### Search over share of O replaced by S for the wanted lattice parameter b of Ca3SiO (Imma)

We want the share of O replaced by S at which the lattice parameter b of Ca3SiO (Imma) comes to 9.6117 Å, give or take 0.0100 Å, and we are finding it with PBEsol in the unnamed code. Runs are only possible at 0, 8.33, 12.5 and 25 %.

At 8.33 %, the starting point, the result is 9.3906 Å.

Too low so far. To see which way the value moves, we ran a second point at 12.5 % and got 9.4319 Å.

A straight line through the last two runs reaches the target at about 30.7 %. The nearest setting we can use is 25 %, which gives 9.6050 Å.

With that inside the tolerance, we can stop. The search used three runs altogether.